## The strain along [001] under uniaxial stress at which MoSiGe (I4mm) reaches the mean nearest-neighbour distance I was after

For MoSiGe (I4mm), I searched for the strain along [001] under uniaxial stress that sets its mean nearest-neighbour distance to 2.5876 Å, within 0.0020 Å, using LDA in VASP. The settings available to me were limited to -1.5, -0.75, 0, +0.75 and +1.5 %.

My first run, at 0 %, gives 2.6033 Å. So far the value was too high. It is well established that stretching a crystal usually moves its atoms apart, so the next setting to try was -0.75 %, and it gave 2.5925 Å. The direction was right, the distance too short. At -1.5 %, further on, I get 2.5814 Å. The search finishes without a match. The target of 2.5876 Å falls between the results for the neighbouring settings -1.5 % and -0.75 %, yet both miss it by more than the tolerance. I would pick -0.75 %, at 2.5925 Å, as the closest, and a straight line between the two results crosses the target at roughly -1.08 %.